### Search for a specified formation energy among crystals of three elements

Which of 9 crystals of three elements has a formation energy of -0.6721 eV/atom, to within 0.1000 eV/atom? To answer this, the formation energy is calculated for individual candidates in turn, using SevenNet-0 in SevenNet 0.13.0.

The candidates and their mean nearest-neighbour distance, as obtained in earlier calculations, are listed in the table below.

```
candidate          mean nearest-neighbour distance (Å)
ThTi2O6 (C2/m)                                  1.9527
Pt8Bi2Te (P4/mmm)                               2.8139
Gd3ZnC (Pm-3m)                                  2.6704
WMoSi4 (Imma)                                   2.6062
ZrSiO4 (Pmma)                                   1.7420
In3Ag5O4 (C2/m)                                 2.3146
HfTiSi2 (P2_1/m)                                2.5354
Fe4Ni3Pt (C2/m)                                 2.4524
TiTaW2 (Heusler)                                2.7764
```

Among crystals of three elements, a larger mean nearest-neighbour distance has in earlier results mostly gone with a higher formation energy. The choice of candidates is guided accordingly. A first calculation, for Fe4Ni3Pt, gives -0.0688 eV/atom. With the result too high, a candidate with a smaller mean nearest-neighbour distance is selected, namely In3Ag5O4 at 2.3146 Å. It yields -0.3890 eV/atom. To lower the result, the next crystal has a smaller mean nearest-neighbour distance: ThTi2O6, at 1.9527 Å. Its calculation gives -3.3731 eV/atom. The results to date indicate that the sought crystal would have its mean nearest-neighbour distance in the range 1.9527 Å to 2.3146 Å. This follows from the rule that directed the search. Of the candidates still untried, none falls within this range. The best result obtained was -0.3890 eV/atom, for In3Ag5O4.